Which of 8 crystals of three elements has a minimum direct gap of 3.34 eV, within 0.20 eV? We calculate the minimum direct gap one candidate at a time with r2SCAN in the unnamed plane-wave code. We already have the mean atomic mass for all candidates, as listed below.

```
candidate  structure  mean atomic mass (u)
Y3GaN4         P-43m                    49
TaAgS3           R3c                    77
Sc2AlN3           R3                    26
Na4LiBr5      I4/mmm                    50
GaIn2As3        Imm2                    87
Si2CO6          C222                    18
Cd3Se2S         P3m1                    88
InAlN2          C2/m                    42
```

Among crystals of three elements, a higher mean atomic mass has mostly gone with a smaller minimum direct gap in earlier results, which helps us decide what to try. First up is Cd3Se2S. Its minimum direct gap is 1.12 eV. That is too low, so the next candidate should have a lower mean atomic mass: Na4LiBr5, with 50 u. It gives 5.01 eV. Since the result is above the target, we pick a crystal with a higher mean atomic mass, namely TaAgS3 (77 u). It gives 1.19 eV. This search ends without a hit. The guiding rule, together with the three runs made, suggests a mean atomic mass somewhere from 50 u to 77 u, yet every candidate left to try sits outside that range. The nearest value came from Na4LiBr5, at 5.01 eV.